At which biaxial strain in the (0001) plane does the volume per atom of GaAlAs2 (P3m1) reach 24.806 Å³, to within 0.090 Å³? We answer this with PET-OMat-S calculations in UPET. The set of possible settings is limited to 0, +1.5, +3 and +4.5 %.

The first run, at +1.5 %, gives 24.248 Å³.

Our value is too low. It is known that stretching a crystal usually gives it more volume. Following that, we try +3 % and obtain 24.834 Å³.

That is close enough to the target of 24.806 Å³, and the search stops.

Between the runs, exactly 24.806 Å³ is reached at about +2.93 %, by interpolation.